Which of these 11 single layers that contain sulfur has an electron affinity of 2.890 eV, to within 0.080 eV? We work through them one at a time with HSE06 in VASP. We did not relax the structures again here. They come from an earlier relaxation with PBE.

For each candidate, the band gap is known from earlier calculations and is given in the following table.

\begin{tabular}{lr}
\hline
candidate & band gap (eV) \\
\hline
GaInS2 & 2.78 \\
SiSeS & 4.04 \\
ZrTiSnS6 & 1.30 \\
Zr2SeS3 & 1.58 \\
Hf2SeS3 & 1.70 \\
Zr2Hf2Se5S3 & 1.39 \\
Ti2SeS3 & 1.31 \\
Zr3HfS8 & 2.01 \\
GaIn3Te2SeS & 2.03 \\
Ge6Sn2Se5S3 & 1.53 \\
NbIrS4 & 1.04 \\
\hline
\end{tabular}

For single layers that contain sulfur, earlier results show an electron affinity that is mostly smaller where the band gap is larger. We let this guide which candidate to try. We start with Ti2SeS3, which gives 5.551 eV. That is too high, so next we take a crystal with a larger band gap: SiSeS, whose band gap is 4.04 eV. It gives 2.872 eV. This is close enough to the target of 2.890 eV, and the search ends with this crystal after two runs.